**How the density of Na2O (antifluorite) depends on share of O replaced by S: status of the search**

The question for Na2O (antifluorite) is at which share of O replaced by S its density reaches 2.5 g/cm³, within 0.1 g/cm³. I am answering it with r2SCAN+rVV10 calculations in VASP. Runs are possible only at 0, 25, 75 and 100 %, so the answer has to come from these settings.

I started at 75 %, which gives 2.0 g/cm³. The result lies below the target. To find out which way to go, I added a run at 0 %, with a result of 2.5 g/cm³. That is close enough to the target of 2.5 g/cm³, and the search ends here.